We ask at which biaxial strain in the (001) plane the band gap of TiO2 (C2/m) reaches 2.901 eV, within 0.010 eV, and answer with LDA calculations in Quantum ESPRESSO. We treat the settings as a discrete list: -3, -1.5, 0, +1.5 and +3 %. A run at any value outside this list is not possible.

At 0 %, our first run yields 2.828 eV. Too low. With only one run we lack a direction, so we calculate at −1.5 % and find 2.900 eV. With this value inside the tolerance, the search is complete after two runs.